We want to find which of 12 crystals that contain calcium has a formation energy of -0.64 eV/atom, within 0.10 eV/atom. We calculate the formation energy for one candidate at a time with r2SCAN in the unnamed plane-wave code.

Each candidate's mean nearest-neighbour distance is known from earlier calculations. The values are as follows.

| candidate | mean nearest-neighbour distance (Å) |
|---|---|
| SrCaTa2O6 (P4/mmm) | 2.166 |
| CaPd (CsCl type) | 3.035 |
| CaTi2PbO6 (P4mm) | 1.985 |
| BaCaZr2O6 (I-42m) | 2.203 |
| CaS (rock salt) | 2.848 |
| Ca3SiS (P3m1) | 2.886 |
| CaPbO3 (R-3) | 2.183 |
| CaCuAuSn2 (P-1) | 2.733 |
| SrCaSn2O6 (P4/mmm) | 2.181 |
| SrCaZr2O6 (Fm-3m) | 2.236 |
| Sr2Ca2BiSbO (I4mm) | 2.784 |
| CaMg4Sc (F-43m) | 3.164 |

For crystals that contain calcium, earlier results link a larger mean nearest-neighbour distance to a higher formation energy in most cases, and this guides the choice.

We begin the search with BaCaZr2O6. Its formation energy comes out as -3.55 eV/atom. This is below the target, so we pick a crystal with a larger mean nearest-neighbour distance next: CaMg4Sc, with a mean nearest-neighbour distance of 3.164 Å. It gives -0.03 eV/atom. The last two results suggest, by a straight line, a mean nearest-neighbour distance of about 2.997 Å for the target. Among the candidates left, CaPd (3.035 Å) is nearest, and its result is -0.66 eV/atom. The result falls within the tolerance, so this is the crystal the search is after.